# Finding the thickness of a film with (10-10) faces that gives GaCuO2 (P6_3/mmc) a chosen minimum direct gap

At which thickness of a film with (10-10) faces does the minimum direct gap of GaCuO2 (P6_3/mmc) reach 1.23 eV, to within 0.01 eV? Calculations with PBE in the unnamed code answer the question. The available runs cover 5.2, 7.9, 10.5 and 13.1 Å and nothing in between.

A first run at 7.9 Å returns 1.09 eV. The value is below the target. One point gives no direction, so we try 10.5 Å next and get 1.02 eV. The last change was in the wrong direction. A run at 5.2 Å, on the other side, yields 1.23 eV. This result falls inside the tolerance, and the search stops here.